The task is to determine the biaxial strain in the (0001) plane that brings the longitudinal speed of sound of Al4C3 (R-3m) to 10.49 km/s, allowing a deviation of 0.02 km/s. Each run is a PBEsol calculation in Quantum ESPRESSO 7.5. Consider only -1, -0.5, 0, +0.5 and +1 %, since runs at any other setting are not possible here.

We begin at 0 % and obtain 10.33 km/s. The value is below the target, and a single point gives no direction. We therefore try +0.5 %, which gives 10.25 km/s. A linear estimate based on the last two runs gives about -1.00 %. At -1 %, the nearest available setting, the result is 10.48 km/s. The target is met at -1 %, where the calculation gives 10.48 km/s. This required three runs.

The runs described above are listed below in the order in which they were made.

| strain (%) | longitudinal speed of sound (km/s) |
|---|---|
| 0 | 10.33 |
| 0.5 | 10.25 |
| -1 | 10.48 |